Picking a crystal from crystals that contain silicon by its formation energy

In this example we had 12 crystals that contain silicon and wanted to find one with a formation energy of -2.793 eV/atom, within 0.100 eV/atom. We calculated the formation energy with PBE+U in VASP 6.6.1, one candidate at a time.

We began by looking up the volume per atom of each candidate, which earlier calculations had already provided. These values are collected here.

| candidate | volume per atom (Å³) |
|---|---|
| MnAg2Si2O6 (Fdd2) | 14.5 |
| LiGdSiO4 (Pnma) | 12.7 |
| Li3Fe2Si2O8 (Pc) | 11.9 |
| Eu2Cu6Si5 (I4/mmm) | 16.4 |
| SrNiSi2O6 (C2/c) | 11.8 |
| GdMnSi2 (I4_1/amd) | 17.2 |
| Sr2VSi2O8 (P4bm) | 14.1 |
| Eu2MgSi2B (Fddd) | 22.1 |
| Eu2Er4Al2Si7 (C2/m) | 20.7 |
| Li2CrSiO5 (Pmn2_1) | 10.2 |
| CaFe2Si2O8 (P-3c1) | 14.1 |
| TlFeSi3O8 (P-1) | 15.7 |

We used a trend seen in earlier results for crystals that contain silicon: those with a larger volume per atom mostly had a higher formation energy. This guided which candidate we picked.

The first candidate was Eu2Er4Al2Si7, and its formation energy came out as -0.556 eV/atom. Too high. We moved to a crystal with a smaller volume per atom and chose Sr2VSi2O8, at 14.1 Å³. Its result was -3.201 eV/atom. Too low. We moved to a crystal with a larger volume per atom and chose TlFeSi3O8, at 15.7 Å³. Its result was -2.723 eV/atom. Its result fell within the tolerance of the target, and we ended the search after three runs.